## Selecting one of the crystals of two elements by its band gap

We search 15 crystals of two elements for a band gap of 7.17 eV within 0.20 eV. The band gap of each candidate is calculated separately with WC in GPAW 26.7.0. Before these calculations, the structures were relaxed with HSE06. Below, each candidate is listed with its known mean atomic mass.

| candidate | structure | mean atomic mass (u) |
|---|---|---|
| In2S3 | R-3c | 65 |
| Ga2Se3 | Cc | 75 |
| MgS | P4_2/mnm | 28 |
| GeTe | R3m | 100 |
| ZnP2 | Pna2_1 | 42 |
| PbTe | rock salt | 167 |
| SiN2 | Pa-3 | 19 |
| Mg2C | antifluorite | 20 |
| HfO2 | P2_1/c | 70 |
| BeO | P4_2/mnm | 13 |
| HfO2 | P4_2/nmc | 70 |
| Ga2Te3 | Cc | 104 |
| In2O3 | R-3c | 56 |
| CdSe | zinc blende | 96 |
| SnO2 | rutile | 50 |

For crystals of two elements, earlier results link the mean atomic mass to the band gap. Those with a higher mean atomic mass mostly have a smaller band gap. The search makes use of this trend.

The first candidate is HfO2 (P2_1/c), with a band gap of 3.89 eV. The result is below the target. A lower mean atomic mass is chosen next: BeO, with 13 u, which gives 7.26 eV. This value is within the tolerance. The search ends with this crystal, after two runs.